Screening crystals of space group Pa-3 for a target Grüneisen parameter

There are 11 crystals of space group Pa-3 to choose from. The aim is a Grüneisen parameter of 1.45, within 0.01. Candidates are calculated one after the other with PBEsol in VASP.

The table below gives the Debye temperature for each candidate. These values come from earlier calculations.

```
candidate  elastic Debye temperature (K)
FeS2                                 756
FeTe2                                389
NiAs2                                387
RuS2                                 619
PtP2                                 488
CoSe2                                430
AuSb2                                196
FeSe2                                506
SiO2                                1202
RuSe2                                449
SnO2                                 558
```

Earlier results for crystals of space group Pa-3 help here. In them, Debye temperature and Grüneisen parameter mostly move in opposite directions. The choice of candidate follows from this.

RuSe2 is the first candidate. It gives a Grüneisen parameter of 1.53. This is above the target. A higher Debye temperature should help. RuS2 has a Debye temperature of 619 K, and its result is 1.50. This result is too high. A crystal with a higher Debye temperature is tried next. That is FeS2, with a Debye temperature of 756 K. It gives 1.50. The value is too high. We therefore choose a crystal with a higher Debye temperature. That crystal is SiO2, with 1202 K. It gives 1.45. The value meets the target of 1.45. The search ends with this crystal.